The aim was a volume per atom of 11.55 Å³ for SrCaTi2O6 (P4/mmm), within 0.02 Å³, by adjusting the pressure. All runs were r2SCAN calculations in VASP. The calculations can only be run at 0, 1.5, 3 and 6 GPa.

To begin with I did a run at 0 GPa and got 11.74 Å³. Because pressure lowers the volume per atom, a value that is too high tells you which side of the range to search. I therefore went to 3 GPa and got 11.56 Å³. That falls within the tolerance, so no further runs were needed.